It was to be found which of 8 films with (0001) faces reaches an electron affinity of 5.06 eV, within 0.05 eV. For this, the candidates were calculated one at a time with PBE+D3(BJ), using CP2K. Earlier calculations have already provided the band gap of every candidate. These values are listed here:

```json
[
  {"candidate": "AlGaO3(0001)", "crystal structure": "R-3", "film": "8.8 Å", "band gap (eV)": 3.53},
  {"candidate": "Si3N4(0001)", "crystal structure": "P6_3/m", "film": "7.3 Å", "band gap (eV)": 1.92},
  {"candidate": "Ge3N4(0001)", "crystal structure": "P6_3/m", "film": "7.8 Å", "band gap (eV)": 0.66},
  {"candidate": "SiO2(0001)", "crystal structure": "P3_221", "film": "9.1 Å", "band gap (eV)": 3.94},
  {"candidate": "GeO2(0001)", "crystal structure": "P3_121", "film": "9.6 Å", "band gap (eV)": 3.49},
  {"candidate": "SnO2(0001)", "crystal structure": "P3_121", "film": "10.4 Å", "band gap (eV)": 1.54},
  {"candidate": "Te(0001)", "crystal structure": "P3_121", "film": "11.9 Å", "band gap (eV)": 0.27},
  {"candidate": "In2O3(0001)", "crystal structure": "R-3c", "film": "7.4 Å", "band gap (eV)": 1.50}
]
```

Earlier results for films with (0001) faces show that those with a larger band gap mostly have a smaller electron affinity, and this was used to guide the choice of candidates. A value of 4.67 eV was obtained for GeO2(0001), the first candidate. To bring the result up, Si3N4(0001) was taken next, as its band gap of 1.92 eV is smaller. It gave 4.05 eV. The result for Si3N4(0001) moved away from the target, against the rule of thumb, so the band gap is not all that counts. The search was continued. To bring the result up, Te(0001) was taken next, as its band gap of 0.27 eV is smaller. It gave 5.03 eV. The target of 5.06 eV is met within the tolerance, so this crystal is the one that was sought.